Finding a crystal with a set effective electron mass among crystals that contain arsenic

Using PBE in SIESTA 5.4.2, we calculate the effective electron mass of 14 crystals that contain arsenic one by one until a value of 0.714 mₑ, within 0.030 mₑ, turns up.

The candidates and their band gap, as found in earlier calculations, are these:

| candidate | band gap (eV) |
|---|---|
| BaCaAsI (Pmm2) | 0.601 |
| Al4SbAs3 (R3m) | 0.715 |
| AlGaInAs3 (Imm2) | 0.397 |
| Al4AsP3 (Amm2) | 1.349 |
| Ga4AsP3 (Amm2) | 1.094 |
| Al4Sb3As (Cm) | 0.782 |
| Al4As3P (Amm2) | 1.389 |
| Al3SbAsP (P3m1) | 0.611 |
| Y2AsPO8 (I-4m2) | 3.744 |
| Al3Ga2In3As6P2 (Pm) | 0.586 |
| Li4AsF (R-3m) | 1.283 |
| Li6AsPO8 (Pm) | 4.188 |
| TaAsO5 (C2/c) | 3.042 |
| Ca2Li2SbAs (P4mm) | 0.721 |

The choice is guided by earlier results for crystals that contain arsenic, where a larger band gap mostly went along with a larger effective electron mass.

1. Candidate one: BaCaAsI. Result: 0.309 mₑ.
2. Because the result is too low, Al4As3P is calculated next. Its band gap of 1.389 eV is larger, and it yields 0.309 mₑ.
3. The result is below the target, which points to a crystal with a larger band gap. For TaAsO5, with a band gap of 3.042 eV, the value obtained is 0.742 mₑ.

This is the crystal we were looking for, so the search ends here.